At which biaxial strain in the (001) plane does LaAs (rock salt) reach a density of 6.303 g/cm³, within 0.030 g/cm³? This is determined by calculations with PBE in GPAW. No runs are provided outside the set -3.6, -2.4, -1.2 and 0 %.

The first run, at 0 %, gives 5.973 g/cm³.

The current value is too low. Since stretching a crystal usually lowers its density, the next setting is -2.4 %, which gives 6.224 g/cm³.

The last two runs, joined by a straight line, give an estimate of -3.2 %. At -3.6 %, the nearest setting available, the result is 6.357 g/cm³.

Result: no setting within the tolerance. Neighbouring settings -3.6 % and -2.4 % give values on either side of 6.303 g/cm³. The nearer one is -3.6 %, at 6.357 g/cm³. Interpolating linearly, 6.303 g/cm³ would be reached at about -3.1 %.